Which of the 11 crystals of space group Pnnm that contain oxygen has a band gap of 5.075 eV, within 0.200 eV? To answer this, candidates were calculated one after another with HSE06@PBE in GPAW. Structural relaxation had been performed separately, using PBE, before the properties were calculated.

Below, the candidates are listed together with their previously known mean atomic mass.

```
candidate  mean atomic mass (u)
Mg3B2O6                    17.3
PtO2                       75.7
Al2O3                      20.4
WP2O8                      34.0
CaLi4B2O6                  14.3
KNa2AuO2                   52.3
Ga2SiO5                    30.9
Al2SiO5                    20.3
GaHO2                      25.7
La4N2O3                    70.2
MoP2O8                     26.0
```

The selection relied on a trend seen in earlier results for crystals of space group Pnnm that contain oxygen, in which a higher mean atomic mass usually accompanies a smaller band gap.

CaLi4B2O6 was calculated first, with a band gap of 6.512 eV. Since the value was too high, Ga2SiO5 was calculated next, its mean atomic mass of 30.9 u being higher. The result was 4.967 eV. This crystal thus satisfies the target of 5.075 eV and concludes the search.